## Finding the biaxial strain in the (0001) plane that gives WMoSe2S2 (P3m1) a chosen band gap

At which biaxial strain in the (0001) plane does the band gap of WMoSe2S2 (P3m1) reach 0.552 eV, within 0.010 eV? Calculations with PBE+D3(BJ) in VASP 6.6.1 answer this. The choice is limited to 0, +1, +2 and +3 %, since runs are possible only there.

The first result, at 0 %, is 0.632 eV. At the first setting, which lies at one end of those available, the value is too high. It follows that the next candidate is +1 %. This run gives 0.621 eV.

Continuing in the same direction, a run at +3 % gives 0.398 eV. The last two runs, joined by a straight line, point to about +1.6 %. At +2 %, the nearest available setting, the value is 0.556 eV. The search therefore ends, since the result is within the tolerance.